The study searches 9 crystals of four elements for one with a mean nearest-neighbour distance of 2.6056 Å, within 0.0200 Å. We compute the mean nearest-neighbour distance for one candidate after another, using MACE-MPA-0 in MACE. For every candidate, we know the mean atomic mass in advance, as the table shows.

```
candidate,structure,mean atomic mass (u)
Zr2InAgO6,I-42m,50.11
Fe3Ni2Pd4Si3,P-3m1,66.24
SrCaZr2O6,Pmm2,40.61
ZrZn2SiO6,R3,34.61
Zn2CdHg2S5,Imm2,80.47
Ba2CuTeO2,P4/mmm,82.97
Sc2AlBiO6,R3,42.19
LaHfCoAu,Amm2,143.33
HfSnSe2S2,P1,86.54
```

Earlier results for crystals of four elements show that those with a higher mean atomic mass mostly have a larger mean nearest-neighbour distance. This guides the choice of candidates.

We begin with SrCaZr2O6, which gives 2.1455 Å. Too low. The next candidate, HfSnSe2S2, has a higher mean atomic mass (86.54 u) and yields 2.6114 Å. This crystal is the one the search looks for, so it ends here.